The aim here is to find the biaxial strain in the (001) plane at which Si3Ge3N8 (Imm2) attains a band gap of 2.19 eV, to within 0.01 eV. The answer comes from calculations with PBE+D3, run in SIESTA 5.4.2. The atomic positions and cell shapes come from a prior relaxation at the LDA level. Calculations are available only at the following settings: -1.5, 0, +1.5 and +3 %.

An initial run is made at 0 %, and it gives 2.22 eV. Too high, then, though one run cannot tell which way to adjust. A second run at +1.5 % produces 2.19 eV. This meets the target within the tolerance, and two runs were needed in all.